The band gap of crystals of space group R-3m that contain selenium and a search for a target value

Which of 8 crystals of space group R-3m that contain selenium has a band gap of 0.4 eV, within 0.1 eV? I calculate the band gap with r2SCAN in GPAW 26.7.0, one candidate at a time. The table shows the volume per atom of the candidates, taken from earlier calculations.

```
candidate  volume per atom (Å³)
InAgSe2                   22.53
AgBiSe2                   24.84
YTlSe2                    29.03
RbScSe2                   27.60
Pb2TeSe                   31.92
LaTlSe2                   32.32
GaInSe2                   23.52
ScTlSe2                   26.09
```

Earlier results for crystals of space group R-3m that contain selenium show that those with a larger volume per atom mostly have a larger band gap. I use this to guide my choice. First I calculate YTlSe2, which gives 1.5 eV. That is too high, so I turn to a crystal with a smaller volume per atom: GaInSe2, whose volume per atom is 23.52 Å³. It gives 0.0 eV. If I draw a straight line through the last two results, the target falls at a volume per atom of about 24.99 Å³. The closest remaining candidate is AgBiSe2, at 24.84 Å³, and it yields 0.5 eV. So this is the crystal the search was after, and I stop here.